The question is at which biaxial strain in the (110) plane the volume per atom of AlGaCo2 (P4/mmm) reaches 12.23 Å³, within 0.02 Å³. Calculations with RPBE in VASP answer it. Calculations can be performed at -1, 0, +1 and +2 % and at no other setting.

The first run is made at 0 %. It gives 12.07 Å³.

The current value is too low. It is known that stretching a crystal usually gives it more volume. The next setting is chosen on that basis. The run uses +1 %. It gives 12.23 Å³. The target of 12.23 Å³ is met within the tolerance. The search stops here.